At which pressure does the volume per atom of CoNi2PdSi8 (Cm) come to 13.23 Å³? The answer is found by calculations with r2SCAN in VASP. A deviation of up to 0.02 Å³ is accepted. Only the settings 0, 1.5, 3 and 6 GPa are available for runs.

Run one uses 0 GPa. It yields 13.47 Å³.

The current value is too high. It is known that pressure lowers the volume per atom. The search therefore moves to 3 GPa, which gives 13.23 Å³.

This meets the tolerance. The workflow ends the search.